Target: a band gap of 2.21 eV within 0.09 eV, among 8 crystals of three elements. Each candidate is calculated in turn with r2SCAN in GPAW. The formation energy of each candidate is known from earlier calculations:

```
candidate  structure  formation energy (eV/atom)
CdHg2Te3        P3m1                     -0.3371
TiVB2           C2/m                     -0.8685
Cs2SnSe3        C2/m                     -1.1150
KSnP          P6_3mc                     -0.4595
Na3YCl6          R-3                     -2.3150
Ti3SiC2     P6_3/mmc                     -0.9576
Ta5SiC6         P31m                     -0.3647
Sr3Te2Se       P-6m2                     -2.0551
```

For crystals of three elements, earlier results link a higher formation energy mostly to a smaller band gap. The search uses this to choose candidates. First candidate: CdHg2Te3, giving 0.00 eV. To bring the value up, Ti3SiC2 with a lower formation energy (-0.9576 eV/atom) is calculated next: 0.00 eV. The result is too low, so Na3YCl6 follows, with a lower formation energy of -2.3150 eV/atom. It yields 5.88 eV. This is too high, so a crystal with a higher formation energy comes next: Cs2SnSe3, with -1.1150 eV/atom. It gives 2.25 eV. With the result inside the tolerance of the target, this crystal is the one sought. The search took four runs.